# Search over strain along [001] under uniaxial stress for the volume per atom of Ca2TiSiO6 (P4/mmm)

Ca2TiSiO6 (P4/mmm): the strain along [001] under uniaxial stress that gives a volume per atom of 10.421 Å³ within 0.006 Å³ is sought. Each run uses MACE-MPA-0 in MACE. Only -2.25, -1.5, -0.75 and 0 % are open for calculation.

At 0 % the result is 10.506 Å³. As stretching a crystal usually gives it more volume, a value that is too high calls for a step toward -0.75 %. That run gives 10.465 Å³.

The last two runs put the target at about -1.55 % on a straight line. The closest setting, -1.5 %, gives 10.425 Å³. Close enough to the target of 10.421 Å³. Search finished.